Which of the 10 films that contain barium has an ionisation energy of 5.390 eV, within 0.200 eV, is found by calculating candidates in turn with HSE06@PBE in GPAW 26.7.0. The crystal structures had been relaxed with r2SCAN beforehand. The table gives the band gap of the candidates, taken from earlier calculations.

```
candidate        crystal structure    film  band gap (eV)
BaCd2P2(11-20)               P-3m1   8.9 Å            1.3
Ba3P4(010)                    Fdd2  13.8 Å            1.0
BaNa2S2(11-20)               P-3m1   9.1 Å            3.4
BaTeS2(100)                P-42_1m   3.6 Å            1.8
BaCd2As2(10-11)              P-3m1  13.9 Å            0.9
Ba2PCl(11-20)                 R-3m   6.9 Å            1.2
BaCl2(010)                    Pnma   9.4 Å            6.3
BaTeO3(001)                 P2_1/m  20.3 Å            3.8
BaS(11-20)               NiAs type   4.4 Å            3.5
BaWO4(110)                I4_1/amd  11.3 Å            6.0
```

Earlier results for films that contain barium show that those with a larger band gap mostly have a higher ionisation energy. This guides the choice of the next candidate.

For Ba2PCl(11-20), the first candidate, the calculated ionisation energy is 3.278 eV. Since the value is below the target, we move to a larger band gap and take BaTeO3(001), whose band gap is 3.8 eV. The result is 5.961 eV. A straight line through the last two results puts the target at a band gap of about 3.2 eV. Of the remaining candidates, BaNa2S2(11-20) comes nearest (3.4 eV). It gives 5.072 eV. Fitting a straight line to the last two results gives a band gap of roughly 3.5 eV. Of those left, BaS(11-20) (3.5 eV) is nearest, and its value is 5.323 eV. The tolerance is met, and the search ends with this crystal.